**Share of Ca replaced by La required for a given volume per atom of Ca (fcc)**

Calculations with PBEsol in Quantum ESPRESSO 7.5 determine which share of Ca replaced by La brings the volume per atom of Ca (fcc) to 35.282 Å³, within 0.300 Å³. Only the settings 0, 25, 50, 75 and 100 % are accessible to the calculations.

The first run, at 25 %, gives 39.377 Å³. Since the value is too high and its dependence on the setting is not yet known, a second run is made at 50 %. It gives 37.057 Å³.

A straight line through the two latest results gives about 69 %. The nearest setting that can be used is 75 %. It gives 35.368 Å³. The value is within the tolerance. The search ends.